At which strain along [100] under uniaxial stress does the transverse strain of CrW2CN2 (Amm2) come to -0.188 %, within 0.020 %? We answer this with PBEsol calculations in VASP. The available settings are -1, -0.5, +0.5 and +1 %. No others can be used.

We start at -1 %. The result is 0.204 %. The value so far is too high. We know that a crystal that is stretched in one direction usually shrinks across it. The next setting is therefore +0.5 %. It gives -0.098 %. A straight line through the last two runs reaches the target at about +0.95 %. The nearest available setting is +1 %. It gives -0.194 %. That lies within the tolerance. The search took three runs.

The runs are summarized in the following table. They appear in the order in which they were carried out.

```json
[
  {"strain (%)": -1, "transverse strain (%)": 0.204},
  {"strain (%)": 0.5, "transverse strain (%)": -0.098},
  {"strain (%)": 1, "transverse strain (%)": -0.194}
]
```